Selection from selenium-doped crystals that contain tellurium by gap between filled and empty levels

Which of 8 selenium-doped crystals that contain tellurium has a gap between filled and empty levels of 0.73 eV within 0.05 eV? To answer this, the gap between filled and empty levels was calculated candidate by candidate using PBEsol in VASP 6.6.1. Values of the change in volume per atom from earlier calculations are collected below for all candidates.

| candidate | crystal structure | defect | change in volume (%) |
|---|---|---|---|
| GaAgTe2 | I-42d | Se-doped, cell of 32 atoms | 1.172 |
| LaBiTe2O | P4/nmm | Se-doped, cell of 30 atoms | −1.158 |
| Sn2Sb2Te5 | Cm | Se-doped, cell of 36 atoms | −0.729 |
| MgZn2Te3 | P3m1 | Se-doped, cell of 24 atoms | −1.698 |
| HgCdTe2 | P-4m2 | Se-doped, cell of 32 atoms | −1.132 |
| Li2ZrTeO6 | R3 | Se-doped, cell of 40 atoms | −1.832 |
| Cd3HgTe4 | P-43m | Se-doped, cell of 32 atoms | −1.086 |
| CdTe | zinc blende | Se-doped, cell of 32 atoms | −1.155 |

The choice of candidates relied on earlier results for selenium-doped crystals that contain tellurium, in which the gap between filled and empty levels is mostly smaller where the change in volume per atom is larger.

1. The calculation for Se-doped Sn2Sb2Te5, taken first, yields 0.00 eV.
2. To raise the result, a candidate with a smaller change in volume per atom was selected: Se-doped MgZn2Te3, with −1.698 %. It gives 1.17 eV.
3. Connecting the last two results by a straight line gives a change in volume per atom of about −1.334 % for the target. The next candidate, Se-doped LaBiTe2O (−1.158 %), gives 0.54 eV.

The search ended without a match. From the results obtained and the selection rule, the target crystal is expected to have a change in volume per atom between −1.698 % and −1.158 %, but none of the untried candidates falls in this interval. The closest value was obtained for Se-doped LaBiTe2O, at 0.54 eV.